We wish to know the strain along [0001] under uniaxial stress at which the band gap of Se (P3_221) comes to 0.59 eV, give or take 0.02 eV. Calculations with PBE+D3(BJ), carried out in VASP 6.6.1, will settle the question. Runs are available at -2, -1, 0, +1 and +2 % only, so the answer must be sought among these settings.

The first run, at 0 %, gives 0.45 eV.

This is too low, and a single run cannot tell us which way to go, so a second run is made at +2 %. It gives 0.23 eV.

A straight line through the last two runs reaches the target at about -1.3 %. The nearest available setting is -1 %, which gives 0.55 eV.

Since the last step helped without reaching the target, we carry on to -2 % and find 0.65 eV.

No available setting meets the tolerance. The target, 0.59 eV, falls between the results at the neighbouring settings -2 % and -1 %, and the nearer of them is -1 %, giving 0.55 eV. Interpolating linearly between the two, we would reach the target at roughly -1.4 %.